Finding the biaxial strain in the (001) plane that gives ZnGeAs2 (I-42d) the wanted band gap

Question: at which biaxial strain in the (001) plane does ZnGeAs2 (I-42d) reach a band gap of 0.36 eV, to within 0.03 eV? The answer comes from HSE03 calculations run in VASP. These calculations start from structures that were relaxed with r2SCAN beforehand. Keep in mind that results exist only at 0, +1.5, +3 and +4.5 %.

A first calculation at 0 % comes out at 0.88 eV. An extreme setting was tried first. The value there is too high. Only one direction is left open. Setting +1.5 % is run next. It yields 0.70 eV. A linear estimate from the last two runs points to about +4.3 %. We use +4.5 %, the closest setting available, and get 0.34 eV. This is close enough to the target of 0.36 eV, and the search ends after three runs.